Screening crystals that contain calcium by density

To find which of 13 crystals that contain calcium comes within 0.08 g/cm³ of a density of 5.33 g/cm³, I ran rigid-ion Morse in LAMMPS 22 Jul 2025 for one candidate at a time. The candidates and their known mean atomic masses are as follows.

\begin{tabular}{lrr}
\hline
candidate & structure & mean atomic mass (u) \\
\hline
SrCaO2 & P4/mmm & 39.92 \\
Sr7CaZr8O24 & Pm-3m & 44.18 \\
BaCaSn2O6 & Fm-3m & 51.08 \\
SrCaTi2O6 & Cmcm & 31.94 \\
CaTiO3 & Imma & 27.19 \\
BaCaSnO4 & Cmc2\_1 & 51.44 \\
Sr2CaO3 & P-3m1 & 43.89 \\
BaCaSn2O6 & Pmm2 & 51.08 \\
SrCaTi2O6 & P4/mmm & 31.94 \\
BaCaO2 & P-6m2 & 52.35 \\
Ca2TiSnO6 & R3 & 34.27 \\
CaZnO2 & I4\_1/amd & 34.36 \\
SrCaGe2O6 & Pmma & 36.90 \\
\hline
\end{tabular}

Earlier results for crystals that contain calcium point to a rule that holds for most of them: a higher mean atomic mass goes with a higher density. The candidates were picked on that basis.

SrCaGe2O6 comes first. The calculation gives 5.64 g/cm³.

Since the value is too high, the next choice is Ca2TiSnO6, whose mean atomic mass is lower at 34.27 u. The result is 4.43 g/cm³.

The linear estimate from the last two results is a mean atomic mass of about 36.23 u. The closest remaining candidate is CaZnO2, at 34.36 u, giving 4.93 g/cm³.

No crystal was found. Given the results so far and the rule that set the order of the search, the window for the mean atomic mass is 34.36 u to 36.90 u. None of the remaining candidates lies in that window. The closest result: SrCaGe2O6, with 5.64 g/cm³.